Selecting among crystals that contain sodium by their maximum zone-centre phonon frequencies without LO shift

Using Quantum ESPRESSO at the PBE level, I search 10 crystals that contain sodium for a maximum zone-centre phonon frequency without LO shift of 586 cm⁻¹, with a tolerance of 30 cm⁻¹, calculating one candidate at a time.

The following table lists the mean atomic mass of all candidates, which is known beforehand.

```
candidate,structure,mean atomic mass (u)
Na2MoO4,spinel,29.4
K4NaCl5,I4/m,35.7
NaAu3Se2,P-3m1,128.6
Na3As,Fm-3m,36.0
NaHgSb,P6_3/mmc,115.1
NaSrP,P-62m,47.2
NaS,P6_3/mmc,27.5
NaBeAs,half-Heusler,35.6
NaNO3,R32,17.0
Na2NiF6,Fm-3m,24.3
```

I guide the selection by a trend seen in earlier results for crystals that contain sodium: a higher mean atomic mass mostly comes with a lower maximum zone-centre phonon frequency without LO shift.

A first calculation for NaNO3 yields 1321 cm⁻¹. Too high. A crystal with a higher mean atomic mass comes next, namely NaHgSb at 115.1 u, which gives 130 cm⁻¹. Too low. A crystal with a lower mean atomic mass comes next, namely NaSrP at 47.2 u, which gives 237 cm⁻¹. Since the value is too low, the next candidate should have a lower mean atomic mass. I take NaS (27.5 u), which yields 432 cm⁻¹. With the result below the target, I move to Na2NiF6, whose mean atomic mass of 24.3 u is lower. The calculation gives 636 cm⁻¹. I conclude the search after five runs without finding the wanted crystal. The search rule, together with the computed values, places the required mean atomic mass between 24.3 u and 27.5 u, and none of the candidates not yet tried lies there. Of all results, the value for Na2NiF6, 636 cm⁻¹, came closest.